# Matching a wanted minimum direct gap in BeTe (zinc blende) by changing the shear strain between [110] and [001]

The question is at which shear strain between [110] and [001] the minimum direct gap of BeTe (zinc blende) reaches 4.800 eV, within 0.040 eV. I answer it with mTASK calculations in VASP 6.6.1. The geometries are those relaxed with HSE06, a separate step with another method. Keep in mind that the setup allows 0, +2.25, +4.5 and +6.75 % and nothing else.

Starting at +4.5 %, I get a value of 4.497 eV.

That is too low, and one run does not tell me which way to go, so I make a second run at +6.75 %. It gives 4.204 eV.

Drawing a straight line through the last two results, I expect the target near +2.2 %. I run the nearest available setting, +2.25 %, and get 4.775 eV.

It falls within the tolerance, which ends the search after three runs.

I put all the runs described so far into the following table, in the order I made them.

| strain (%) | minimum direct gap (eV) |
|---|---|
| 4.5 | 4.497 |
| 6.75 | 4.204 |
| 2.25 | 4.775 |